**Finding the share of Te replaced by Se at which Mg5HgTe5S (Cm) reaches the wanted lattice parameter c**

We want to know at which share of Te replaced by Se the lattice parameter c of Mg5HgTe5S (Cm) comes to 10.318 Å, give or take 0.030 Å. The calculations were done with PBEsol in VASP 6.6.1. I should say that runs are possible at 0, 40, 60, 80 and 100 % and at nothing in between.

Starting at 60 %, the result was 10.224 Å.

This is below the target, but a single run doesn't show which way to move. A second run at 80 % gave 10.093 Å.

A linear estimate from the last two runs gives about 46 %. The next run was therefore at 40 %, the nearest available setting, with a result of 10.314 Å.

That meets the target within the tolerance, so there was no need to go further. In all, the search used three runs.